**Adjusting biaxial strain in the (0001) plane to reach a target effective electron mass in SiSnC2 (P3m1)**

Calculations at the PBE level in GPAW are used here to find at which biaxial strain in the (0001) plane the effective electron mass of SiSnC2 (P3m1) equals 0.477 mₑ, within 0.004 mₑ. We can run the calculations at -1.2, 0, +1.2 and +2.4 %, and at no other settings.

A first run at 0 % comes out at 0.406 mₑ. As the value is below the target and the direction is not yet known, a run at +2.4 % follows. The result is 0.388 mₑ. The last change moved away from the target, and -1.2 %, on the opposite side, gives 0.476 mₑ. Here the result falls within the tolerance around the target 0.477 mₑ, and the search ends.